Among 10 crystals that contain iron, we look for one with a net spin moment per atom of 1.541 μB, within 0.070 μB. The net spin moment per atom is calculated for one candidate at a time with r2SCAN in VASP. The atomic positions and cell shapes come from an earlier relaxation with PBE, a different method from the one used for the values themselves. For each of the candidates, the density of states near the Fermi level is known from previous calculations:

| candidate | structure | DOS within 0.2 eV of the Fermi level (states/eV per atom) |
|---|---|---|
| MnFeCo2Ni4 | P-4m2 | 0.69 |
| MnFe3Pd2Pt2 | P4mm | 0.59 |
| GaFe2B2 | Cmmm | 0.20 |
| NbFePb2O6 | P4/mmm | 0.10 |
| Fe4Co | R-3m | 0.43 |
| MgFeO2 | R-3m | 0.44 |
| Fe3Ni3Pt2 | Pmmm | 0.51 |
| Fe4Co3 | R3 | 0.87 |
| Ga2FeCo | Pmc2_1 | 0.54 |
| FeCo7 | P4/mmm | 0.66 |

For crystals that contain iron, earlier results suggest a useful rule: where the density of states near the Fermi level is higher, the net spin moment per atom is mostly larger too. This helps decide which candidate to try.

1. For Ga2FeCo, tried first, the net spin moment per atom is 0.919 μB.
2. The result is below the target. Turning to a crystal with a higher density of states near the Fermi level, we pick MnFeCo2Ni4 (0.69 states/eV per atom) and get 1.580 μB.

The target of 1.541 μB has now been reached closely enough, and this crystal ends the search after two runs.